The share of As replaced by P that gives AlInAs2 (P-4m2) a chosen density

For AlInAs2 (P-4m2), the density depends on share of As replaced by P. The aim is a value of 4.83 g/cm³, within 0.05 g/cm³. The calculations are done with r2SCAN+D3(BJ)-ATM in the unnamed plane-wave code. The settings at which a calculation may be performed are restricted to 0, 25, 50, 75 and 100 %.

Start at 50 %. The result is 4.30 g/cm³.

The result falls short of the target. A second run is needed to find the direction. At 0 % the value is 4.80 g/cm³. This result is within the tolerance. In total the search used two runs.